**Screening crystals of space group P3m1 for a given elastic constant C33**

This section describes a search among 9 crystals of space group P3m1 for an elastic constant C33 of 91.97 GPa, within a tolerance of 9.00 GPa. Each candidate was calculated in turn with PBE as implemented in GPAW 26.7.0. From earlier calculations, the volume per atom of each candidate is known. We list these values here.

| candidate | volume per atom (Å³) |
|---|---|
| AlBN2 | 8.383 |
| MgCd3Te4 | 35.519 |
| ZnCd2Te2Se | 31.483 |
| Si3Ge2Sn | 23.890 |
| Al3AsP2 | 21.779 |
| GaB2P3 | 14.689 |
| Na3Li3P2 | 19.483 |
| Si3Sn | 23.969 |
| CuAgCl2 | 23.331 |

Earlier results for crystals of space group P3m1 show that those with a larger volume per atom mostly have a lower elastic constant C33. We use this to guide the choice of candidates. The first candidate is GaB2P3, whose elastic constant C33 comes out as 303.99 GPa. Since the result is too high, we moved to a larger volume per atom and calculated Si3Sn (23.969 Å³), obtaining 162.52 GPa. The linear estimate based on the last two results is a volume per atom of about 28.597 Å³. We therefore calculated ZnCd2Te2Se, whose volume per atom of 31.483 Å³ is the closest among those left, and obtained 74.49 GPa. We ended the search at this point. Both the values obtained so far and the rule used to pick candidates indicate that the wanted crystal should have a volume per atom between 23.969 Å³ and 31.483 Å³. No candidate left untried lies in this window. The nearest value came from ZnCd2Te2Se (74.49 GPa).